The task is to find, among 10 crystals of space group R-3m, one with a transverse speed of sound of 1.87 km/s, within 0.10 km/s. Candidates are calculated one by one with PBEsol in the unnamed code.

We start from earlier calculations of the volume per atom. The table gives it for every candidate.

| candidate | volume per atom (Å³) |
|---|---|
| Zr5Al2C3 | 16.176 |
| AlGaAu2O4 | 11.508 |
| La2Ag17 | 19.082 |
| Pb8Te4SeS3 | 29.671 |
| ScZrN2 | 11.455 |
| ScHfN2 | 11.254 |
| Sn2TeSe | 28.602 |
| Ge3Sn3N8 | 11.584 |
| MgGeN2 | 9.462 |
| ScTiN2 | 10.083 |

Among crystals of space group R-3m, those with a larger volume per atom mostly have a lower transverse speed of sound. We use this trend to choose the next candidate.

For the first candidate, ScZrN2, the transverse speed of sound is 5.42 km/s.

The result is above the target, so we pick a crystal with a larger volume per atom. This is Pb8Te4SeS3, with 29.671 Å³. It yields 1.88 km/s.

This is within the tolerance. The search is complete.